Finding the share of In replaced by Al at which In3Se2S (single layer) reaches a target film height

Target: a film height of 5.17 Å for In3Se2S (single layer), with a tolerance of 0.02 Å. We vary the share of In replaced by Al and calculate each case with r2SCAN in VASP. Any run has to use one of 0, 33.3, 50, 83.3 and 100 %. Settings in between are not available.

We start at 100 % and get 4.93 Å. The first run used a setting at the end of the range. Its result was too low. Only settings on one side remain. The next run uses 50 %. It gives 5.18 Å. That is within the tolerance, so the search stops here.